This section seeks the strain along [110] under uniaxial stress that brings the volume per atom of Pb2Sb2O7 (Fd-3m) to 14.436 Å³, within 0.010 Å³. The calculations are done with PBE in VASP. Within this work, runs are possible at -2, -1, 0, +1 and +2 % and at no other settings.

A first run is made at −2 % and gives 14.408 Å³. It is known that stretching a crystal usually gives it more volume. With the present value too low, the next run therefore uses −1 %, which yields 14.473 Å³. The search ends without a match. Between −2 % and −1 %, which are neighbours among the available settings, the result passes the target of 14.436 Å³, yet both values stay outside the tolerance. Of the two, −2 % comes closest, at 14.408 Å³, and linear interpolation places the target near −1.6 %.